Using PBEsol in SIESTA 5.4.2, I searched for the strain along [001] under uniaxial stress at which Ti3AlN (Pm-3m) has a volume per atom of 13.86 Å³, within 0.01 Å³. Only the settings 0, +1.2, +2.4 and +3.6 % are open to calculation here.

My first run was at 0 %, and the result is 13.74 Å³. So far the value is too low. Since stretching a crystal usually gives it more volume, I moved to +1.2 %, which gives 13.75 Å³. That was the right direction, but not far enough. The next run, at +2.4 %, gives 13.82 Å³. A straight line through the last two runs reaches the target at about +3.1 %. The nearest setting available is +3.6 %, which gives 13.86 Å³. This is within the tolerance, so I ended the search here.

The table below records every run, in the order in which I performed them.

| strain (%) | volume per atom (Å³) |
|---|---|
| 0 | 13.74 |
| 1.2 | 13.75 |
| 2.4 | 13.82 |
| 3.6 | 13.86 |